# Target ionisation energy among films with (11-20) faces that contain sulfur

We search 14 films with (11-20) faces that contain sulfur for an ionisation energy of 4.72 eV within 0.05 eV. The ionisation energy of each candidate is calculated separately with PBE in VASP.

The band gap of each candidate is known from earlier calculations. The values are listed below.

| candidate | crystal structure | film | band gap (eV) |
|---|---|---|---|
| Zn5SeS4(11-20) | R3m | 5.8 Å | 2.3 |
| Zn5Te2Se2S(11-20) | R3m | 4.1 Å | 2.4 |
| Cd4HgS5(11-20) | R3m | 6.3 Å | 1.5 |
| CdHg2Te2S(11-20) | P3m1 | 4.5 Å | 1.5 |
| CdPb3S4(11-20) | R-3m | 10.4 Å | 0.8 |
| Cd2SeS(11-20) | P3m1 | 6.4 Å | 1.8 |
| Hg3TeSeS(11-20) | P3m1 | 6.7 Å | 0.7 |
| CdZnS2(11-20) | P3m1 | 4.0 Å | 2.6 |
| AgBiS2(11-20) | R-3m | 4.0 Å | 1.4 |
| CdS(11-20) | wurtzite | 4.2 Å | 2.3 |
| ZnHgSeS(11-20) | P3m1 | 6.2 Å | 1.6 |
| CdHgS2(11-20) | P3m1 | 4.2 Å | 1.9 |
| Cd5SeS4(11-20) | R3m | 8.5 Å | 1.6 |
| Hg5Te2Se2S(11-20) | R3m | 9.0 Å | 0.7 |

Among films with (11-20) faces that contain sulfur, a larger band gap mostly goes with a higher ionisation energy. This is known from earlier results. We use it to choose the next candidate. The search starts with Zn5Te2Se2S(11-20), which gives 5.70 eV. Since the value is too high, AgBiS2(11-20) is taken next for its smaller band gap of 1.4 eV. The result is 4.81 eV. The result is above the target. A smaller band gap is chosen next: CdPb3S4(11-20), with 0.8 eV, which gives 4.75 eV. The crystal therefore meets the target. No further candidates were examined.